Search among 11 crystals of space group Cmmm for a maximum zone-centre phonon frequency without LO shift of 684.12 cm⁻¹ (tolerance 20.00 cm⁻¹). Each candidate run separately, PET-MAD-S 1.6+D3(BJ) in UPET 0.3.1. Known values of mean nearest-neighbour distance from previous calculations, per candidate:

```
candidate	mean nearest-neighbour distance (Å)
TaBiF8	2.004
NbGaF8	1.849
K2Ca2BrCl5	2.818
AuBiBr4	2.795
SrZnH2F2	2.064
Sc3InN4	2.239
InAuF4	2.130
AuSbF4	2.219
AlAuF4	1.901
HfSnO4	2.063
GaAuF4	1.971
```

Guide for the search: in earlier results for crystals of space group Cmmm, maximum zone-centre phonon frequency without LO shift mostly falls as mean nearest-neighbour distance rises, a larger mean nearest-neighbour distance going with a lower maximum zone-centre phonon frequency without LO shift.

Start with InAuF4: 528.28 cm⁻¹. To bring the result up, GaAuF4 is calculated next, with a smaller mean nearest-neighbour distance of 1.971 Å. It gives 572.89 cm⁻¹. This is too low, so the next candidate has a smaller mean nearest-neighbour distance: NbGaF8, with 1.849 Å. It gives 747.48 cm⁻¹. A line through the last two points gives mean nearest-neighbour distance near 1.893 Å. AlAuF4, at 1.901 Å, is nearest. Result 671.12 cm⁻¹. That meets the target of 684.12 cm⁻¹, so this crystal is the one looked for. Stopped after four runs.